Search for a specified maximum zone-centre phonon frequency without LO shift among crystals that contain tin

Which of 11 crystals that contain tin has a maximum zone-centre phonon frequency without LO shift of 938.0 cm⁻¹, to within 10.0 cm⁻¹? To answer this, the maximum zone-centre phonon frequency without LO shift is calculated for individual candidates in turn, using rigid-ion Morse in LAMMPS 22 Jul 2025.

The following table summarises the mean nearest-neighbour distance of the candidates, taken from earlier calculations.

| candidate | structure | mean nearest-neighbour distance (Å) |
|---|---|---|
| SrSnO3 | cubic perovskite | 2.202 |
| SrCaSn2O6 | I-42m | 2.143 |
| SrCaSn2O6 | Amm2 | 2.167 |
| Sr2ZrSnO6 | I4/m | 2.176 |
| MnSnO3 | R-3 | 2.043 |
| Si2GeSn3O12 | P2 | 1.708 |
| Ba3Ti2SnO9 | Cmmm | 2.163 |
| SnSiO4 | F-43m | 1.662 |
| CaMnSnO4 | Imma | 2.097 |
| Sc2CoSnO6 | P-6m2 | 2.004 |
| SiGeSn2O8 | Immm | 1.874 |

Earlier results for crystals that contain tin show that those with a larger mean nearest-neighbour distance mostly have a lower maximum zone-centre phonon frequency without LO shift. This guides the choice of the next candidate. The search begins with Si2GeSn3O12. Its maximum zone-centre phonon frequency without LO shift is calculated as 990.0 cm⁻¹. With the result too high, a candidate with a larger mean nearest-neighbour distance is selected, namely SiGeSn2O8 at 1.874 Å. It yields 939.5 cm⁻¹. This crystal meets the target of 938.0 cm⁻¹ within the tolerance and is the one sought.